Which of the crystals that contain cadmium has the wanted elastic constant C12

The task: find, among 15 crystals that contain cadmium, a crystal whose elastic constant C12 equals 46.6 GPa to within 5.0 GPa. PBE calculations in SIESTA handle one candidate at a time. Earlier calculations give the volume per atom of each candidate, as the following table lists.

| candidate | volume per atom (Å³) |
|---|---|
| CdSnS2 (R-3m) | 23.181 |
| Cd2Hg2SO3 (P4/mmm) | 15.791 |
| NaGa2Cd (Heusler) | 21.285 |
| Li2LaCd (Heusler) | 23.287 |
| CdHgS2 (P4/mmm) | 21.371 |
| Ca4Li2ZnCd (R-3m) | 27.488 |
| Ca4Li2CdAg (R-3m) | 27.871 |
| ZrCdO3 (R32) | 13.756 |
| LiCd2Ge (F-43m) | 19.742 |
| CdSe (zinc blende) | 29.949 |
| CdCuO2 (P-4m2) | 12.190 |
| CdPbAs2 (P-4m2) | 31.150 |
| ZnCd2 (I4/mmm) | 19.938 |
| NaCdP (P6_3mc) | 25.639 |
| ZnCd2Te3 (I-4m2) | 34.404 |

We let earlier results guide the choice: for crystals that contain cadmium, the elastic constant C12 is mostly lower where the volume per atom is larger.

A first calculation for ZnCd2Te3 yields 20.2 GPa. The result falls short of the target. Next comes CdPbAs2, whose volume per atom is smaller at 31.150 Å³, and it yields 29.3 GPa. Fitting a straight line to the last two results places the target at a volume per atom of about 24.964 Å³. NaCdP, at 25.639 Å³, is the closest of those left, and its result is 42.7 GPa. That matches the target 46.6 GPa within the tolerance, and the search stops at this crystal after three runs.